We ask at which biaxial strain in the (001) plane the band gap of MgZn2Sn3O6 (Pm) reaches 1.26 eV, within 0.01 eV. We answer this with PBE+D3(BJ) calculations in Quantum ESPRESSO 7.5. Calculations are available only at -1.5, -1, -0.5 and 0 %.

The initial setting is 0 %. It yields 1.47 eV.
A value that is too high results from the first, extreme setting. Only the settings on one side stay in play. −0.5 % follows and gives 1.43 eV.
The last step went the right way but not far enough. We continue to −1 %. It gives 1.33 eV.
Fitting a straight line to the last two points gives roughly −1.35 %. The nearest setting we can use is −1.5 %. It returns 1.26 eV.
With this result inside the tolerance, the search stops.

All runs are listed below in the order in which they were made.

| strain (%) | band gap (eV) |
|---|---|
| 0 | 1.47 |
| −0.5 | 1.43 |
| −1 | 1.33 |
| −1.5 | 1.26 |